Goal: a maximum zone-centre phonon frequency without LO shift of 631.04 cm⁻¹, to within 10.00 cm⁻¹. The candidates are 13 crystals of space group P-3m1. PBE+D3(BJ) calculations in VASP 6.6.1 are run for one at a time.

The mean nearest-neighbour distance of every candidate is known from earlier calculations. Here they are.

```
candidate  mean nearest-neighbour distance (Å)
CdI2                                    3.0006
MgB2H8                                  1.2728
ZrTiS4                                  2.4878
ZrPtSe4                                 2.6020
WMoS4                                   2.4030
MgB2Br8                                 2.0780
In2S3                                   2.5814
Ga2TeSe                                 2.5121
HfTiTe4                                 2.8100
NiO2                                    1.8805
WSeS                                    2.4524
ZrSeS                                   2.6214
ZrHf2S6                                 2.5428
```

For crystals of space group P-3m1, earlier results help. When the mean nearest-neighbour distance is larger, the maximum zone-centre phonon frequency without LO shift is mostly lower. The choice follows this trend.

First up: In2S3, with a maximum zone-centre phonon frequency without LO shift of 290.82 cm⁻¹.

Below target, so the search turns to a smaller mean nearest-neighbour distance. WMoS4 has 2.4030 Å and gives 468.30 cm⁻¹.

The linear estimate is a mean nearest-neighbour distance of about 2.2394 Å. Nearest among the rest is MgB2Br8, with 2.0780 Å. Its result is 632.19 cm⁻¹.

That is close enough to 631.04 cm⁻¹. The search ends after three runs.